Searching among crystals that contain cadmium for a crystal with a set volume per atom

Among 14 crystals that contain cadmium, I look for one whose volume per atom is 28.83 Å³ within 0.50 Å³. Each candidate gets its own LDA calculation in CP2K. I start from the known mean atomic mass of the candidates, listed here.

```
candidate	mean atomic mass (u)
CdCu2SiTe4 (Aem2)	97.25
CdGeP2 (R3m)	61.75
CdTe (R3m)	120.00
Cd2HgTe2S (Imm2)	118.78
CdCu2SnSe4 (I-42m)	84.26
CdTe (NiAs type)	120.00
Mg2Cd2Te3Se (Pmmm)	91.90
Cd4Pb4SeS7 (Cm)	98.86
CdSiAs2 (P3m1)	72.58
CdHgTeS (Pmm2)	118.16
Cd4HgTe5 (R3m)	128.82
CdS (P6_3mc)	72.23
CdTe (rock salt)	120.00
Zn2CdHgSeS3 (Pm)	77.36
```

For crystals that contain cadmium, earlier results link a higher mean atomic mass to a larger volume per atom in most cases. I pick candidates with this in mind.

First I calculate Zn2CdHgSeS3 and get 22.21 Å³. That is too low, so I take a crystal with a higher mean atomic mass next: CdHgTeS, whose mean atomic mass is 118.16 u. It gives 28.90 Å³. This is the crystal I was looking for, so the search ends here.